We sought the biaxial strain in the (001) plane at which the maximum atomic spin moment of FeNiN (P4/mmm) reaches 2.27 μB within 0.01 μB, using PBE calculations in VASP 6.6.1. Calculations are available only at the following settings: 0, +0.5, +1 and +1.5 %.

At +1.5 %, the calculation gives 2.33 μB. Since the initial calculation was performed at the extreme setting and already exceeded the target, the search could continue in one direction only. The setting +0.5 % was examined next and yielded 2.27 μB. With the target of 2.27 μB reproduced within the tolerance, the search is complete.